## A search among crystals that contain scandium for a given band gap

The question is which of the 9 crystals that contain scandium reaches a band gap of 0.433 eV within 0.090 eV. Each candidate gets its own calculation with r2SCAN in VASP 6.6.1. Before these calculations, all crystal structures had been relaxed with PBEsol. For all candidates the mean atomic mass is known in advance.

```
candidate      structure  mean atomic mass (u)
ScBi3O6             P3m1                  76.8
Sc2TaNbFe2Ru2       P4mm                  84.7
ScZrPt4            F-43m                 152.8
Sc2GaBN4              Pm                  28.3
ScZr2N3             Immm                  44.9
YScGaN3               Cm                  40.9
Sc2Si3N4O3       P-42_1m                  23.2
ScZr2AuO6          I-42m                  52.0
MgSc2S4           spinel                  34.6
```

For crystals that contain scandium, earlier results link mean atomic mass and band gap. A higher mean atomic mass usually comes with a smaller band gap. The next candidate is chosen on this basis.

1. First comes Sc2Si3N4O3, with a band gap of 2.817 eV.
2. The result is above the target, so a crystal with a higher mean atomic mass comes next. This is Sc2TaNbFe2Ru2, with 84.7 u. Its result is 0.000 eV.
3. A linear estimate from the last two results gives a mean atomic mass of about 75.2 u. The nearest remaining candidate is ScBi3O6, with 76.8 u. Its result is 1.839 eV.

After three runs, the search stops here. The wanted crystal should have a mean atomic mass from 76.8 u to 84.7 u. This follows from the results so far and the search rule. No remaining candidate lies in that window. The closest result was for Sc2TaNbFe2Ru2, with 0.000 eV.